### Search among crystals that contain zinc for a specified transverse speed of sound

To find which of 15 crystals that contain zinc reaches a transverse speed of sound of 5.10 km/s (within 0.08 km/s), candidates were run one by one with r2SCAN in the unnamed plane-wave code. Known values of mean atomic mass for all candidates are given in the following table.

| candidate | mean atomic mass (u) |
|---|---|
| ZnO (zinc blende) | 40.69 |
| Zn2AlAgTe4 (I-42m) | 97.00 |
| ZnCd3Se4 (P-43m) | 89.81 |
| ZnCdPbO4 (Pmma) | 64.14 |
| MgZnCdO3 (P3m1) | 41.68 |
| ZnAg2SnS4 (I-4) | 66.01 |
| ZnFe2Co4Si (P4/nmm) | 55.11 |
| MgZnCdTe3 (P3m1) | 97.48 |
| HfZn2Ga (P4/mmm) | 94.74 |
| MgZn3O4 (Pm-3m) | 35.56 |
| Mg3ZnO4 (P2/m) | 25.29 |
| ZnAl2Se4 (I-4) | 62.18 |
| ZnAl2SiAs4 (I-42m) | 55.89 |
| ZnTe (P6_222) | 96.49 |
| ZnHg2Te2S (Cm) | 125.64 |

Among crystals that contain zinc, a higher mean atomic mass has mostly gone with a lower transverse speed of sound in earlier results, and the search uses this as a guide. MgZnCdTe3 was calculated first and gives 1.80 km/s. The value is below target. A lower mean atomic mass should help, so Mg3ZnO4 (mean atomic mass 25.29 u) was run next and gives 5.11 km/s. This is the crystal the search was looking for, so it ends here.